## Matching a band gap within crystals of 5 elements

We search 10 crystals of 5 elements for a band gap of 3.58 eV within 0.10 eV, running LDA in GPAW for one candidate after another. Structures come from an earlier relaxation with r2SCAN. The mean atomic mass is available for each candidate beforehand:

| candidate | mean atomic mass (u) |
|---|---|
| Mg3Sc2Al3InO12 (Cm) | 26.22 |
| Cd2Bi2S4IBr (Cm) | 97.78 |
| GaCuHg2Se3S (Cm) | 100.43 |
| Co2Cu3IrWMo (Pm) | 97.56 |
| GaCuHg2Se3S (Cc) | 100.43 |
| BaSrTiSnO6 (F-43m) | 48.75 |
| KBaZrNbO6 (F-43m) | 45.66 |
| Ga3In2SbAs3N3 (P31m) | 68.95 |
| BaSrHfTiO6 (Pmmm) | 54.73 |
| ScAlGa3InN6 (R3) | 40.00 |

Among crystals of 5 elements, a higher mean atomic mass has mostly gone with a smaller band gap in earlier results. The search uses this to pick candidates.

1. The search begins with BaSrTiSnO6, whose band gap is 3.02 eV.
2. The value falls short. ScAlGa3InN6, with a lower mean atomic mass of 40.00 u, is tried next and gives 1.85 eV.
3. The result for ScAlGa3InN6 moved away from the target, against the rule of thumb, so the mean atomic mass is not all that counts. Since the value is too low, we choose Mg3Sc2Al3InO12, whose mean atomic mass is lower at 26.22 u. The result is 3.63 eV.

This is the crystal the search was looking for.